# Tuning the maximum zone-centre phonon frequency without LO shift of SrMgSe2 (R-3m) through the biaxial strain in the (0001) plane

Our aim is to find the biaxial strain in the (0001) plane at which SrMgSe2 (R-3m) has a maximum zone-centre phonon frequency without LO shift of 258.05 cm⁻¹, within 0.70 cm⁻¹. To this end we carry out a series of PBEsol calculations in GPAW 26.7.0. The calculations, however, can be carried out only at -1.5, -0.75, 0, +0.75 and +1.5 %, so any answer has to come from among these settings.

The search opens with a run at 0 %, which gives 253.13 cm⁻¹.

We are below the target and need a second point to see which way to go. At +0.75 % the calculation gives 249.67 cm⁻¹.

A straight line through the last two runs reaches the target at about −1.07 %. The nearest available setting is −0.75 %, which gives 256.65 cm⁻¹.

Going on in the same direction, to −1.5 %, because the last step did not go far enough, we obtain 260.24 cm⁻¹.

The target of 258.05 cm⁻¹ falls between the results for −1.5 % and −0.75 %, two adjacent settings, and neither is close enough to count. We therefore report the closer one, −0.75 %, with 256.65 cm⁻¹, and note that a linear estimate puts the target at about −1.04 %.